**Choosing the biaxial strain in the (100) plane that gives MgZn3O4 (I-42m) a target mean nearest-neighbour distance**

The task: find the biaxial strain in the (100) plane at which MgZn3O4 (I-42m) has a mean nearest-neighbour distance of 1.984 Å, give or take 0.001 Å. Each trial is a PET-OMat-S+D3(BJ) calculation run in UPET 0.3.1. The available settings are limited to -3, -1.5, 0, +1.5 and +3 %.

The first run, at 0 %, gives 1.979 Å. So far the result is too low. Here it helps that stretching a crystal usually moves its atoms apart. Following that, we move to +3 %, which gives 1.989 Å. A straight line through the last two runs reaches the target at about +1.5 %. The nearest available setting is +1.5 %, and it gives 1.984 Å. The result falls within the tolerance, so the search is finished after three runs.